We look for the pressure that gives SiO2 (I4/mmm) a lattice parameter a of 8.733 Å, to within 0.020 Å. Each run is a PBEsol calculation in Quantum ESPRESSO. The choice of settings is fixed. Calculations can be done at 0, 3, 6, 9 and 12 GPa, and at no other values.

First try: 0 GPa. This gives 8.977 Å. Our value is too high. Because pressure usually shortens the lattice parameters, the search moves toward 3 GPa. That run gives 8.894 Å. Draw a straight line through the last two results. It hits the target at about 8.8 GPa. We run the nearest setting, 9 GPa, and get 8.732 Å. Close enough. The target of 8.733 Å is reached, and the search ends after three runs.